# Finding the right biaxial strain in the (001) plane for a chosen strain normal to the plane in YNiBi (half-Heusler)

At which biaxial strain in the (001) plane does the strain normal to the plane of YNiBi (half-Heusler) reach 0.83 %, within 0.10 %? Calculations with revPBE in SIESTA 5.4.2 can answer this. Runs were possible at a fixed set of settings only. These were -3, -1.5, +1.5 and +3 %.

The search begins at +1.5 %, with a result of -0.62 %.

It is known that a crystal that is stretched in a plane usually gets thinner across it. With the value too low, the search turns to -3 %. The result there is 1.66 %.

Draw a straight line through the last two points. It reaches the target near -1.4 %. At -1.5 %, the nearest option, the result is 0.80 %.

This is close enough to the target of 0.83 %. The search stops after three runs.